We want a mean nearest-neighbour distance of 2.583 Å for Sn4Se3S5 (R3m), within 0.001 Å. The setting to change is the biaxial strain in the (0001) plane. All runs are LDA calculations in VASP. Only a fixed set of settings can be used. These are -1.6, -0.8, 0, +0.8 and +1.6 %.

We start at 0 %. The result is 2.592 Å.

So far the result is too high. Because stretching a crystal usually moves its atoms apart, the next setting is −1.6 %. It gives 2.582 Å. The value matches 2.583 Å within the tolerance, and no further run is needed.